To find a crystal among 10 crystals that contain nickel with a longitudinal speed of sound of 6.473 km/s to within 0.080 km/s, sequential PET-OMat-S calculations were carried out in UPET. Each candidate is listed below together with its known mean atomic mass.

| candidate | mean atomic mass (u) |
|---|---|
| NiCuPt (half-Heusler) | 105.77 |
| CoNi2Cu4Ir (Pm) | 77.84 |
| Ni2PtRu (R-3m) | 103.38 |
| MnFe3Co2Ni2 (Fmmm) | 57.22 |
| FeNi3S8 (R-3) | 40.70 |
| Al4NiCu2Ag (Pmmm) | 50.20 |
| MnFe2CoNi6Pd6 (I4mm) | 76.01 |
| Co2Ni2PdSi10 (Imm2) | 41.50 |
| GaNi2Cu2Ag3 (Pmmm) | 79.73 |
| Ni3Sn (Cu3Au type) | 73.70 |

Among crystals that contain nickel, a higher mean atomic mass had mostly gone with a lower longitudinal speed of sound in earlier results, and this was used to select the next candidate. The first candidate was GaNi2Cu2Ag3, with a calculated longitudinal speed of sound of 4.331 km/s. To raise the result, we selected FeNi3S8, whose mean atomic mass of 40.70 u was lower, and obtained 6.473 km/s. This crystal was therefore identified as the one sought, and the search ended after two runs.